**AgW3 (P2/m): pressure required for a target Fermi velocity**

Question: at which pressure does the Fermi velocity of AgW3 (P2/m) reach 3.866 ×10⁵ m/s, within 0.008 ×10⁵ m/s? Answered by calculations with rev-vdW-DF2 in CP2K. Available settings for the runs: 0, 2.5, 5 and 7.5 GPa. No other values can be run.

Starting at 0 GPa, the result is 3.804 ×10⁵ m/s. The starting setting was the end of the available range, and its value was too low. The search can move in one direction only. Next: 2.5 GPa, giving 3.843 ×10⁵ m/s. A linear estimate gives about 4.0 GPa. Run at 5 GPa, nearest possible: 3.882 ×10⁵ m/s. 2.5 GPa and 5 GPa are adjacent settings. The target 3.866 ×10⁵ m/s lies between their results, but neither is within tolerance. Closest: 5 GPa, with 3.882 ×10⁵ m/s. Linear interpolation between the two reaches the target at about 4.0 GPa.

Runs, in chronological order:

| pressure (GPa) | mean Fermi velocity (×10⁵ m/s) |
|---|---|
| 0 | 3.804 |
| 2.5 | 3.843 |
| 5 | 3.882 |